Search among crystals that contain hafnium for a crystal with a set volume per atom

Among 13 crystals that contain hafnium, a crystal with a volume per atom of 15.82 Å³, within 0.30 Å³, is sought. Candidates are calculated one after the other with PBE in VASP.

Each candidate is listed below with its mean atomic mass, which was known beforehand.

| candidate | mean atomic mass (u) |
|---|---|
| HfPt (CsCl type) | 187 |
| HfTiMo2Si4 (Pmm2) | 66 |
| Hf3NbO8 (C2/m) | 63 |
| Hf6Mn16Si7 (Fm-3m) | 74 |
| HfTi2VO8 (Pmmm) | 38 |
| HfCo2Pt2 (I4/mmm) | 137 |
| Hf10CoSb5 (I422) | 153 |
| HfTi2NbO8 (P-4m2) | 41 |
| MgHfO3 (R-3) | 50 |
| Sr2HfO4 (Pbam) | 60 |
| HfNbWC3 (P3m1) | 82 |
| Hf4RuN5 (I4/mmm) | 89 |
| Hf2Ti2Ni4Si7 (I4/mmm) | 59 |

Earlier results for crystals that contain hafnium show that those with a higher mean atomic mass mostly have a larger volume per atom. This trend is used to guide the choice of candidates.

A first calculation was made for HfNbWC3, giving 11.34 Å³. The value is too low. The search moves to a higher mean atomic mass. For Hf10CoSb5, with 153 u, the result is 20.95 Å³. The last result lies above the target, which points to a crystal with a lower mean atomic mass. Hf4RuN5, at 89 u, produces 11.42 Å³. To bring the result up, a candidate with a higher mean atomic mass is needed. The next calculation is for HfCo2Pt2, with a mean atomic mass of 137 u, and gives 15.79 Å³. This crystal is therefore taken to be the one sought, and the search is concluded after four runs.